Adjusting the biaxial strain in the (10-10) plane to set the density of Al2CuAg (P-6m2)

For Al2CuAg (P-6m2), the aim was to find the biaxial strain in the (10-10) plane at which the density came to 6.19 g/cm³, to within 0.01 g/cm³. This was done by calculations with PBEsol, using VASP 6.6.1. No settings other than 0, +1, +2 and +3 % could be used for the runs.

The value obtained in the first run, at 0 %, was 6.34 g/cm³. The current result was too high. As stretching a crystal usually lowers its density, the setting was moved to +1 %, where the value came out at 6.27 g/cm³. A straight line through the last two runs reached the target at about +2.1 %. The nearest available setting was +2 %, which gave 6.19 g/cm³. Since the value was within the tolerance, the search concluded, having required three runs in all.